For BaSe (rock salt), we look for the biaxial strain in the (001) plane at which the band gap comes to 3.112 eV, allowing 0.002 eV either way. We use G0W0@PBE in VASP 6.6.1 for each calculation. A different method, PBEsol, was used earlier to relax the crystal structures. The available settings are -2, -1, 0, +1 and +2 %, and runs can only be done at these values.

The calculation at 0 % comes first and gives 3.102 eV. We are below the target, and one run is not enough to know the direction. So the next run is at +1 %, and it gives 3.108 eV. A linear estimate based on the last two runs points to about +1.7 %. At +2 %, the nearest available setting, the result is 3.112 eV. That is close enough to the target of 3.112 eV, so the search stops here after three runs.